The task is to find, among 14 crystals that contain phosphorus, one whose maximum zone-centre phonon frequency without LO shift equals 390.08 cm⁻¹ within 30.00 cm⁻¹. Calculations with PET-OMAD-S in UPET 0.3.1 are done one candidate at a time. The table below gives the volume per atom of each candidate, taken from earlier calculations.

```
candidate   structure  volume per atom (Å³)
ScAlP2           P3m1                 22.91
CaSiAsP    I2_12_12_1                 22.25
In5As2PN2         R3m                 22.14
InP2N3             Cm                 14.41
AlGa2P3            Cc                 20.23
Ag2SbPS4         C2/m                 18.48
LiPF6             R-3                 11.35
Al6AsP5            Cm                 20.84
MoP         NiAs type                 14.08
B2PN           Pmn2_1                  8.52
Al3Ga3P5N        Pmm2                 18.57
Ca3Zn4P4         Immm                 18.25
In6Sb5P         P-3m1                 26.16
ScInPN           P3m1                 19.12
```

Earlier results for crystals that contain phosphorus show a pattern. Those with a larger volume per atom mostly have a lower maximum zone-centre phonon frequency without LO shift. This guides the choice of candidates.

The starting candidate is CaSiAsP. The value obtained is 493.74 cm⁻¹. This is too high. The next candidate should have a larger volume per atom. We take ScAlP2, with a volume per atom of 22.91 Å³. It gives 386.28 cm⁻¹. This crystal meets the requirement, and the search ends.